We sought the shear strain between [001] and [100] at which the mean nearest-neighbour distance of TaNbB2 (Amm2) reaches 2.1201 Å, within 0.0008 Å, using PBEsol calculations in VASP 6.6.1. Within this study, runs can be made at 0, +0.75, +1.5 and +2.25 % and at no other setting.

At 0 %, the initial calculation yields 2.1357 Å.

+1.5 % was tried next, because the first run, made at the end of the range of settings, gave a value that was too high and left candidates on one side only. It gave 2.1254 Å.

At +2.25 %, the setting closest to the linear estimate of +2.27 %, the result is 2.1204 Å.

With 2.1204 Å at +2.25 %, the search ends after three runs.

For completeness, the table below gives every run described above in chronological order.

| strain (%) | mean nearest-neighbour distance (Å) |
|---|---|
| 0 | 2.1357 |
| 1.5 | 2.1254 |
| 2.25 | 2.1204 |